# WS2 (R3m): solving for the shear strain between [1-100] and [11-20] at a wanted mean nearest-neighbour distance

The aim is the shear strain between [1-100] and [11-20] at which WS2 (R3m) has a mean nearest-neighbour distance of 2.4047 Å (tolerance 0.0009 Å). Runs were done with rev-vdW-DF2 in VASP. The setting can only take the values 0, +1.5, +3 and +4.5 %.

A first run at 0 % yields 2.4164 Å. Too high at the extreme setting means the remaining settings are all on one side. The next run uses +1.5 % and returns 2.4106 Å. A straight line through the last two runs hits the target at about +3.0 %. The nearest available setting is +3 %, which gives 2.4049 Å. This meets the target within the tolerance. Total: three runs.